**Finding the biaxial strain in the (0001) plane that gives C (P6_3/mmc) a target volume per atom**

The task is to find the biaxial strain in the (0001) plane at which C (P6_3/mmc) has a volume per atom of 8.853 Å³, to within 0.010 Å³. The volume per atom is calculated with LDA in ABINIT. We are restricted to runs at 0, +0.5, +1 and +1.5 %.

The search begins with a run at 0 %, which gives 8.661 Å³. The value so far is too low. Since stretching a crystal usually gives it more volume, the next setting to try is +0.5 %, which gives 8.758 Å³. From a straight line through the two latest points, the target should be near +0.99 %. At +1 %, the nearest possible setting, we get 8.851 Å³. The search is therefore complete after three runs, with the result within the tolerance.